Goal: a volume per atom of 23.983 Å³ for InBSb2 (R3m), within 0.100 Å³, by varying the pressure. All runs use PBEsol in GPAW. Calculations can be run at 0, 1.5, 3 and 4.5 GPa and at no other settings.

Run 1 at 0 GPa: 25.304 Å³.

The current value is too high. Since pressure lowers the volume per atom, the next run uses 3 GPa, which gives 23.926 Å³. With this result inside the tolerance, the search for 23.983 Å³ is complete.